The target was a density of 11.01 g/cm³, within 0.40 g/cm³, among 10 crystals that contain tungsten. Calculations used PBE in VASP 6.6.1, one candidate at a time.

Each candidate's mean atomic mass was available in advance and is tabulated here.

| candidate | structure | mean atomic mass (u) |
|---|---|---|
| LiW | CsCl type | 95.4 |
| PtW2 | cubic Laves | 187.6 |
| W2MoC4 | I4/mmm | 73.1 |
| DyW2 | P-4m2 | 176.7 |
| W3O | Pm-3n | 141.9 |
| YW | rock salt | 136.4 |
| AuW | P4/mmm | 190.4 |
| PdWSi5 | Cmmm | 61.5 |
| AlW | R-3m | 105.4 |
| PtWS4 | P4/mmm | 84.5 |

The search drew on earlier results for crystals that contain tungsten, in which a higher mean atomic mass mostly coincided with a higher density.

The first candidate was W3O, with a calculated density of 16.13 g/cm³.

The result lay above the target. The next candidate, PtWS4, had a lower mean atomic mass (84.5 u) and gave 8.25 g/cm³.

From the last two points, a straight line gave about 104.6 u for the mean atomic mass at the target. AlW, with 105.4 u, was nearest among those left and gave 11.10 g/cm³.

It matched 11.01 g/cm³ within the tolerance, which identified it as the crystal looked for. The search took three runs.